Out of 12 crystals of space group P3m1, I looked for one with an effective electron mass of 0.358 mₑ, within 0.020 mₑ. Each candidate was calculated in turn using PBEsol in Quantum ESPRESSO 7.5. The table below lists the band gap of each candidate, taken from earlier calculations.

| candidate | band gap (eV) |
|---|---|
| HgPbSeS | 0.43 |
| Al2In6AsP7 | 0.92 |
| Zn2TeSe | 0.45 |
| SrMg2AsP | 1.27 |
| ZnCd3TeSe3 | 0.45 |
| ZnPb3Se2S2 | 0.80 |
| CsKSnF6 | 5.47 |
| BeCdNCl | 0.46 |
| Mg2Cd2TeSe3 | 0.87 |
| Ag2ICl | 0.81 |
| NaAgB2H8 | 3.39 |
| GaB3P2N2 | 0.55 |

Among crystals of space group P3m1, previous results show that the effective electron mass is mostly larger where the band gap is larger, so the choice was guided by the band gap.

The search started with ZnPb3Se2S2, giving an effective electron mass of 0.483 mₑ.

The value is above the target, so the next candidate has a smaller band gap. This is HgPbSeS (0.43 eV), which gives 0.213 mₑ.

The last two results give a linear estimate of about 0.63 eV for the band gap. Among those left, GaB3P2N2 comes nearest at 0.55 eV, and its result is 0.341 mₑ.

The result is within the tolerance of the target, which means this is the crystal being looked for. The search took three runs.